# Search over the pressure for a desired entropy at 298 K of InTlSe2 (I4/mcm)

Which pressure gives InTlSe2 (I4/mcm) an entropy at 298 K of 46.54 J/(K·mol of atoms), within 0.20 J/(K·mol of atoms)? To find out, we ran PBEsol calculations in VASP at several settings. Only the settings 1.5, 3, 4.5 and 6 GPa were available for the runs.

Starting at 6 GPa, we obtain 44.55 J/(K·mol of atoms). Since the value from the first run is too low and that run already used the end of the range, every remaining candidate lies on one side. The next candidate, 4.5 GPa, gives 45.38 J/(K·mol of atoms). From a straight line through the latest two values, the target falls at roughly 2.4 GPa. Running the nearest setting, 3 GPa, gives 46.43 J/(K·mol of atoms). The result is close enough to the target of 46.54 J/(K·mol of atoms), and the search stops after three runs.

The runs are gathered below in the order they were performed.

```
pressure (GPa)  entropy at 298 K (J/(K·mol of atoms))
6                                               44.55
4.5                                             45.38
3                                               46.43
```